### Adjusting pressure to reach a chosen mean nearest-neighbour distance in InCuAg2Au (R3m)

Goal for InCuAg2Au (R3m): find the pressure that gives a mean nearest-neighbour distance of 2.7404 Å, to within 0.0030 Å. Runs are done in UPET at the PET-MAD-S 1.6 level. We can set up runs at 0, 2, 4 and 6 GPa and at no other setting.

Run 1, at 0 GPa, yields 2.7784 Å. So far the value is too high. Known from physics: pressure usually brings the atoms closer together. Next run uses 4 GPa and gives 2.7485 Å.

Straight-line estimate: 5.1 GPa. The run at 6 GPa, nearest to it, yields 2.7354 Å. Neighbouring settings 4 GPa and 6 GPa bracket 2.7404 Å, and neither result is within the tolerance. So no setting is found. 6 GPa comes closest with 2.7354 Å. Interpolating linearly gives about 5.2 GPa for the target.